For SnPb3Te4 (P4/mmm), the biaxial strain in the (001) plane is sought at which the band gap comes to 0.27 eV (within 0.01 eV). Calculations with PBE in VASP were used for this. Calculations can be carried out at -2.4, -1.2, 0, +1.2 and +2.4 % only.

The first run, at 0 %, gives 0.43 eV. This is too high, and from one run the direction to go is not known, so a second run is made at -2.4 %. It gives 0.27 eV. This falls within the tolerance, so the search is complete after two runs.